**Finding the share of Ni replaced by Pt that gives Al5CoNi3Ru (Amm2) a chosen volume per atom**

For Al5CoNi3Ru (Amm2), we search for the share of Ni replaced by Pt that gives a volume per atom of 12.9 Å³ within 0.1 Å³. The calculations use PBE in VASP. Only the settings 0, 33.3, 66.7 and 100 % are open to calculation.

The search begins at 100 %, where the result is 13.8 Å³.

A first result above the target at the outermost setting leaves only one direction open. The search therefore turns to 33.3 % and finds 12.9 Å³.

This is close enough to the target of 12.9 Å³, which ends the search after two runs.